The band gap of GaInCu2O4 (P-3m1) as a function of biaxial strain in the (0001) plane, and where it meets the target

We want to find the biaxial strain in the (0001) plane at which GaInCu2O4 (P-3m1) has a band gap of 0.594 eV, within 0.007 eV. The runs are done with r2SCAN, using VASP. Before these calculations, the structures had been relaxed with a different method, PBE. We should keep in mind that runs can only be made at the following settings: -2.4, -1.2, 0, +1.2 and +2.4 %.

We begin at 0 % and obtain 0.630 eV.
The result lies above the target, and one run alone does not tell us the direction. At +1.2 % we get 0.591 eV.
That meets the tolerance, and we can stop after two runs.